Which of the 14 crystals of four elements has a refractive index of 1.525, within 0.050, is found by calculating candidates in turn with r2SCAN in the unnamed code.

The following table lists the minimum direct gap of each candidate, known from earlier calculations.

```
candidate	structure	minimum direct gap (eV)
BaBiAsO6	P312	2.3
AlGa2Ag3O6	C2/m	1.5
BaCaTi2O6	Amm2	2.9
HfZnGa2N4	I-42m	3.1
BaYSe2F	P4/mmm	2.2
NbGa2SbO8	Cm	3.4
Mg2SiGeO6	R3	5.8
BaCdSO	Cmcm	2.2
Na4SeSO8	F222	4.7
MgSnAsP	I2_12_12_1	1.4
Be4CdSe2S3	R3m	2.6
ZnAlSbTe	R3m	1.6
LiTaCu2Te4	P-42m	1.6
AlGaIn2P4	Cm	1.7
```

Within crystals of four elements, earlier results show that candidates with a larger minimum direct gap mostly have a lower refractive index. The next candidate is chosen accordingly. For BaCaTi2O6, the first candidate, the calculated refractive index is 2.305. To lower the result, Na4SeSO8 is taken next, with a larger minimum direct gap of 4.7 eV. It gives 1.513. The result is within the tolerance, so this is the crystal that was looked for.